At which biaxial strain in its plane does the electron affinity of MoBr2O2 (single layer) reach 5.10 eV, within 0.01 eV? We answer this with HSE06@PBE calculations in GPAW 26.7.0. These calculations start from structures relaxed with PBE. Only the settings -0.5, 0, +0.5 and +1 % are available for runs.

We start at 0 % and obtain 5.04 eV.

The result falls short of the target. A second run at -0.5 % is needed to see the trend, and it yields 5.10 eV. This meets the target of 5.10 eV within the tolerance, and the search stops.